**A search for transverse speed of sound among crystals that contain titanium**

Among 11 crystals that contain titanium, which one reaches a transverse speed of sound of 1.616 km/s, within 0.090 km/s? Calculations with SevenNet-0 in SevenNet 0.13.0 go through them one at a time.

From previous calculations, the volume per atom of every candidate is known. The table lists them.

| candidate | volume per atom (Å³) |
|---|---|
| TiAl8CoCu2 (P422) | 15.07 |
| Ti2Sb2O7 (Fd-3m) | 12.26 |
| Sr2HfTiO6 (P4/m) | 13.14 |
| Li7TiO6 (R3) | 9.33 |
| Ti4Ga2Fe5Co (Amm2) | 13.17 |
| K2TiWO6 (P4/mmm) | 12.65 |
| ZrHfTi2Si4 (Pm) | 16.29 |
| TiSiO4 (Fmmm) | 21.55 |
| TiTaNbAl9 (Cm) | 15.99 |
| Ti2CuAg (P3m1) | 16.34 |
| TiMoSi2Ge2 (F222) | 14.96 |

For crystals that contain titanium, earlier data suggest the volume per atom and the transverse speed of sound mostly move in opposite directions: a larger volume per atom usually means a lower transverse speed of sound. This steers the search.

Candidate one is Li7TiO6, and it gives 3.908 km/s. Above target. Next is Ti2CuAg, chosen for its larger volume per atom (16.34 Å³), and it gives 1.585 km/s. That matches 1.616 km/s closely enough, so this crystal is the one.